Finding the thickness of a film with (11-20) faces that gives NaYAsBr (R3m) a set surface energy

The surface energy of NaYAsBr (R3m) depends on the thickness of a film with (11-20) faces. We look for the setting that gives 0.737 J/m², within 0.005 J/m². Each run uses LDA in CP2K 2026.2. Only a fixed set of settings is available: 4.1, 8.2, 12.4 and 16.5 Å.

We start at 8.2 Å. The result is 0.824 J/m².

The value is too high. One run does not show which way to go, so we try 16.5 Å. It gives 0.845 J/m².

The last step goes the wrong way. We turn to 4.1 Å, on the other side. It gives 0.738 J/m².

The result is within the tolerance, so no further run is needed.